Search over the share of Ba replaced by Sr for a target mean nearest-neighbour distance of Ba3PbO (Pm-3m)

The aim of this part was to find the share of Ba replaced by Sr at which the mean nearest-neighbour distance of Ba3PbO (Pm-3m) reached 2.81 Å, within 0.01 Å. To answer this, calculations were run with PBE+D3(BJ) in CP2K 2026.2. Runs were possible only at the settings 0, 33.3, 66.7 and 100 %, so the calculations were limited to these values.

The first setting tried was 33.3 %, and the result was 2.91 Å. The value was above the target. Since one run could not show the direction, a second run was made at 66.7 %, which gave 2.86 Å. The direction was right but the step was too small. A run further on, at 100 %, gave 2.81 Å. Since this lay within the tolerance, no further runs were needed, and three runs had been made in total.